The task is to find, among 11 crystals of three elements, a crystal with a band gap of 0.44 eV give or take 0.10 eV. We work through the candidates one by one, using HSE03 in VASP. All calculations start from crystal structures relaxed with PBE. The mean atomic mass of the candidates is already available and is listed here.

| candidate | mean atomic mass (u) |
|---|---|
| ZrTiO4 (P4/nbm) | 33.8 |
| In2SbP (P3m1) | 95.6 |
| In2TlP3 (I-4m2) | 87.8 |
| CsPbBr3 (cubic perovskite) | 116.0 |
| AlIn2P3 (I-4m2) | 58.3 |
| Al5In3N8 (Cm) | 37.0 |
| ZnSnN2 (P3m1) | 53.0 |
| GeSnTe4 (Cmmm) | 117.0 |
| Ga3As2N (I-4m2) | 62.2 |
| Cd2SeS (P3m1) | 84.0 |
| SiGe3O8 (Cc) | 31.2 |

Among crystals of three elements, a higher mean atomic mass usually goes with a smaller band gap, according to earlier results. This helps us decide which candidate to try next.

1. Our first calculation is for Cd2SeS, with a result of 1.44 eV.
2. Too high. The next candidate should have a higher mean atomic mass, so we pick In2SbP, with 95.6 u, and get 0.00 eV.
3. A straight line through the last two results puts the target at a mean atomic mass of about 92.1 u. Of the candidates left, In2TlP3 comes nearest (87.8 u), and it gives 0.37 eV.

With that, this crystal meets the target of 0.44 eV, and no further candidates need checking.